We search for the biaxial strain in the (0001) plane that brings the strain normal to the plane of AlGaInP3 (P3m1) to 1.03 %, allowing 0.10 %, using r2SCAN in the unnamed plane-wave code. The available runs cover -2, -1, +1 and +2 % and no other settings.

We start at +2 % and obtain −0.96 %. The current result is too low, and a crystal that is stretched in a plane usually gets thinner across it. The search accordingly continues with +1 % and obtains −0.49 %. From the last two runs, a linear estimate gives −2.2 %. At −2 %, the closest available setting, the result is 1.03 %. The result is close enough to 1.03 %, and no further runs are needed.